At which strain along [001] under uniaxial stress does the density of Al3Ga5N8 (Cm) come to 5.117 g/cm³, within 0.005 g/cm³? We run PBEsol calculations in VASP to find out. At present the workflow accepts just the settings -2, -1, 0, +1 and +2 %.

We begin with a run at 0 %, which gives 5.097 g/cm³. The current value is too low, and stretching a crystal usually lowers its density. The next run therefore uses -1 % and returns 5.120 g/cm³.

The value is close enough to 5.117 g/cm³, so no further runs follow. If we interpolate between the runs, exactly 5.117 g/cm³ falls at about -0.87 %.